Question: at which biaxial strain in the (001) plane does the density of IrMoO5 (Amm2) reach 6.659 g/cm³, within 0.010 g/cm³? Calculations with PBE in SIESTA 5.4.2 are used to find out. Runs can be done only at -2.4, -1.6, -0.8 and 0 %.

Beginning with 0 %, the value comes out at 6.576 g/cm³. Current value too low. As stretching a crystal usually lowers its density, -0.8 % is the setting to try now. It gives 6.663 g/cm³. This meets the target of 6.659 g/cm³. Search ends.